Among 14 crystals of space group R3m, one with a band gap of 4.38 eV (tolerance 0.20 eV) is sought. Candidates are calculated one after the other with HSE06@PBE in GPAW 26.7.0. Before these calculations, all structures were relaxed with PBE. Each candidate's mean atomic mass, which is known beforehand, is given below.

```
candidate   mean atomic mass (u)
B2SbAs                      54.6
GeSnTeSe                    99.5
Zn2SeS                      60.4
CdPbS2                      95.9
AlBP2                       24.9
Zr2Rh2BiSb                 119.8
NaAuBrCl                    83.8
GaAlSb2                     85.1
Al2CS                       24.5
KNbSe3                      73.8
NaNbO3                      32.8
CsGeCl3                     62.4
Sr2ZrHfO6                   54.1
KLiTa2O6                    50.4
```

Since earlier results for crystals of space group R3m show that a higher mean atomic mass mostly goes with a smaller band gap, the mean atomic mass serves as a guide in this search.

Starting with CsGeCl3, we obtain a band gap of 2.78 eV.

Since the value is too low, the next candidate is NaNbO3, with a lower mean atomic mass of 32.8 u. Its result is 4.29 eV.

This crystal is the one sought, and the search ends with two runs in total.